We have 12 crystals of three elements and want one whose band gap is 1.35 eV, give or take 0.30 eV. The band gap is calculated with DD-r2SCANH in VASP, one candidate at a time. For the geometry, we relied on structures relaxed earlier with PBEsol. Here is the mean atomic mass of each candidate, which we already know:

| candidate | structure | mean atomic mass (u) |
|---|---|---|
| KTaO2 | P6_3/mmc | 63.0 |
| ScNbF8 | Amm2 | 29.0 |
| PbTiO3 | Amm2 | 60.6 |
| LiMgBi | half-Heusler | 80.1 |
| KMnSb | P4/nmm | 71.9 |
| Al2BAs3 | Imm2 | 48.3 |
| Li3NbO4 | I-42m | 22.2 |
| NbGaF8 | Cmmm | 31.5 |
| CaTiO3 | Amm2 | 27.2 |
| AgHS | Pmc2_1 | 47.0 |
| NaTaO3 | cubic perovskite | 50.4 |
| NaTaO2 | P6_3/mmc | 59.0 |

In earlier results for crystals of three elements, those with a higher mean atomic mass have tended to show a smaller band gap, and we use that to choose the next candidate.

First up is NbGaF8, with a band gap of 8.12 eV. The result is above the target, so the next pick has a higher mean atomic mass. That is LiMgBi, with 80.1 u, and it gives 1.39 eV. This is the one we were looking for, found after two runs.